At which biaxial strain in the (0001) plane does the in-plane stress of MgZnO2 (P-6m2) come to −2.7 GPa, within 0.5 GPa? We find out with PBEsol in VASP. Our data set gives results at -2, -1, +1 and +2 % only.

Run one uses +1 % and yields 2.3 GPa.
Physics points the way here: more stretching needs more tensile stress. With the value too high, we pick −2 %. The result is −5.6 GPa.
A straight line through the last two runs reaches the target at about −0.9 %. The nearest available setting is −1 %. It gives −2.6 GPa.
We are within the tolerance now, and the search stops after three runs.

The table below gives the runs in the sequence they were made.

```
strain (%),in-plane stress (GPa)
1,2.3
-2,-5.6
-1,-2.6
```